GaN (wurtzite): finding the pressure that gives a wanted band gap

This entry tracks a search for the pressure that brings the band gap of GaN (wurtzite) to 2.14 eV, within 0.02 eV, using PBE calculations in Quantum ESPRESSO. Calculations are available only at the following settings: 0, 4, 8 and 12 GPa.

The search begins at 4 GPa, which gives 1.88 eV. That is too low, and one run alone does not show which way to move, so a second run was made at 8 GPa. It gives 2.01 eV. A straight line through the last two runs reaches the target at about 12.0 GPa. The nearest available setting is 12 GPa, which gives 2.13 eV. The search is finished: the result lies within the tolerance, reached in three runs.

Each run discussed above appears in the table below, in the order it was performed.

| pressure (GPa) | band gap (eV) |
|---|---|
| 4 | 1.88 |
| 8 | 2.01 |
| 12 | 2.13 |